**Screening crystals of space group I4/mmm by volume per atom**

Among 9 crystals of space group I4/mmm, which one has a volume per atom of 20.08 Å³, to within 0.40 Å³? Each candidate is calculated in turn with PBE, using VASP 6.6.1.

The following table gives the known mean atomic mass for each candidate.

| candidate | mean atomic mass (u) |
|---|---|
| Pd2Bi | 141 |
| HfAl3N4 | 39 |
| SrCu2As2 | 73 |
| Cu4Mo | 70 |
| TaAl4 | 58 |
| B3P | 16 |
| Ge2As | 73 |
| Si2As | 44 |
| AlB2As3 | 46 |

Among crystals of space group I4/mmm, a higher mean atomic mass has mostly gone with a larger volume per atom in earlier results. This helps us decide which candidate to try.

We start with Si2As. Its volume per atom is calculated to be 16.36 Å³.

Since the value is too low, we try Ge2As, whose mean atomic mass is higher at 73 u. The result is 19.81 Å³.

This is the crystal we were looking for, so the search stops here.